The target is a substitution energy of 0.635 eV, within 0.070 eV, among 14 molybdenum-doped crystals that contain carbon. Calculations with PBE in VASP 6.6.1 were done for one candidate at a time. The following table shows the distance to the site's neighbours of each candidate, which was obtained in earlier calculations.

| candidate | crystal structure | defect | mean distance to neighbours (Å) |
|---|---|---|---|
| V2AlC | P6_3/mmc | Mo-doped, cell of 32 atoms | 2.09 |
| Hf2Al4C5 | R-3m | Mo-doped, cell of 33 atoms | 2.31 |
| Ti3WC4 | R-3m | Mo-doped, cell of 32 atoms | 2.17 |
| ZrHfC2 | R-3m | Mo-doped, cell of 28 atoms | 2.26 |
| HfNbW2C3 | R3m | Mo-doped, cell of 28 atoms | 2.16 |
| Hf7TiC4N4 | Pmm2 | Mo-doped, cell of 32 atoms | 2.28 |
| TaNbC | P3m1 | Mo-doped, cell of 27 atoms | 2.15 |
| Ti2GeC | P6_3/mmc | Mo-doped, cell of 32 atoms | 2.13 |
| TiNbCN | R3m | Mo-doped, cell of 28 atoms | 2.20 |
| HfTaNbC3 | I4mm | Mo-doped, cell of 30 atoms | 2.27 |
| ZrHf3C4 | R-3m | Mo-doped, cell of 32 atoms | 2.26 |
| TaNbC2 | R-3m | Mo-doped, cell of 28 atoms | 2.25 |
| ZrWC | P3m1 | Mo-doped, cell of 27 atoms | 2.18 |
| HfTiC2 | Pmmn | Mo-doped, cell of 32 atoms | 2.21 |

Earlier results for molybdenum-doped crystals that contain carbon show that those with a larger distance to the site's neighbours mostly have a higher substitution energy, and this was used to guide the choice of candidates.

The search started with Mo-doped Ti3WC4, giving a substitution energy of 1.423 eV. Since the result is too high, I moved to Mo-doped V2AlC, whose distance to the site's neighbours is smaller at 2.09 Å, and this gives 0.581 eV. This is within the tolerance, so this crystal is the one that was being looked for.